### Crystals that contain silicon: looking for a chosen mean nearest-neighbour distance

Here the task is to find, among 13 crystals that contain silicon, a crystal whose mean nearest-neighbour distance is 1.820 Å, with a tolerance of 0.030 Å. Each candidate is calculated separately with MACE-MPA-0, running MACE.

What I have to start with is the mean atomic mass of each candidate, listed below.

```json
[
  {"candidate": "Si4GeSn", "structure": "P-1", "mean atomic mass (u)": 50.61},
  {"candidate": "Si7C", "structure": "C2/m", "mean atomic mass (u)": 26.08},
  {"candidate": "HfNbSi2", "structure": "Pmmn", "mean atomic mass (u)": 81.89},
  {"candidate": "Ni3PdSi4", "structure": "Pm", "mean atomic mass (u)": 49.35},
  {"candidate": "Ta2VSiC2", "structure": "I4mm", "mean atomic mass (u)": 77.49},
  {"candidate": "WMoSi2C4", "structure": "P3m1", "mean atomic mass (u)": 48.00},
  {"candidate": "CoNiSi2Ge2", "structure": "R-3m", "mean atomic mass (u)": 53.18},
  {"candidate": "ZrSi3O8", "structure": "Immm", "mean atomic mass (u)": 25.29},
  {"candidate": "CrCoRuSi", "structure": "F-43m", "mean atomic mass (u)": 60.02},
  {"candidate": "Cd2SiO4", "structure": "Pbam", "mean atomic mass (u)": 45.27},
  {"candidate": "LuAgSi", "structure": "P-62m", "mean atomic mass (u)": 103.64},
  {"candidate": "CeNi2Si2", "structure": "I4/mmm", "mean atomic mass (u)": 62.74},
  {"candidate": "Si3C13", "structure": "P3m1", "mean atomic mass (u)": 15.02}
]
```

For crystals that contain silicon, I know from earlier results that the mean nearest-neighbour distance mostly rises with the mean atomic mass. Where I need a larger mean nearest-neighbour distance, I pick a candidate whose mean atomic mass is higher.

My first choice is Si7C, with a result of 2.154 Å. Since the value lies above the target, I choose a crystal with a lower mean atomic mass. This is Si3C13 (15.02 u), which gives 1.646 Å. Drawing a straight line through the two latest points, I expect the target at a mean atomic mass of about 18.81 u. I take ZrSi3O8, at 25.29 u, the nearest one left, and obtain 1.819 Å. This is near enough to 1.820 Å, and I take this crystal as the one sought.